Finding the strain along [111] under uniaxial stress that gives Li2InPd (F-43m) a wanted Fermi velocity

Our aim is to tune the strain along [111] under uniaxial stress until the Fermi velocity of Li2InPd (F-43m) equals 8.669 ×10⁵ m/s within 0.005 ×10⁵ m/s, with every step computed using PBE in VASP. Runs can be made at -2, -1, 0, +1 and +2 %, but not at values in between or beyond these.

The search opens with a run at -2 %, and the result is 8.736 ×10⁵ m/s. With the first setting at the end of the range giving a value that is too high, there is only one direction left in which to look. The search therefore continues with -1 %, which yields 8.718 ×10⁵ m/s. A linear estimate from the last two runs places the target at roughly +1.7 %, so the next run is at the nearest available setting, +2 %. It gives 8.639 ×10⁵ m/s. The linear estimate based on the two most recent runs is about +0.9 %. Since +1 % is the nearest setting available, we calculate there and find 8.670 ×10⁵ m/s. The result is close enough to the target value of 8.669 ×10⁵ m/s to fall within the tolerance, and the search is complete after four runs.